## On the choice of thickness of a hydrogen-capped film with (110) faces for a given electron affinity of SiC (zinc blende)

The aim is to find the thickness of a hydrogen-capped film with (110) faces at which the electron affinity of SiC (zinc blende) reaches 3.198 eV, within 0.030 eV. This is determined by a series of PBEsol+D3 calculations in GPAW 26.7.0. Calculations are available only at the following settings: 6.2, 9.2, 12.3 and 15.4 Å.

The search begins at 15.4 Å, where the result is 3.505 eV.
The first run used the extreme setting, and the value it gave is too high. Only settings on one side of the range remain, so 9.2 Å is tried next. It gives 3.187 eV.
The result lies within the tolerance, so the search is concluded.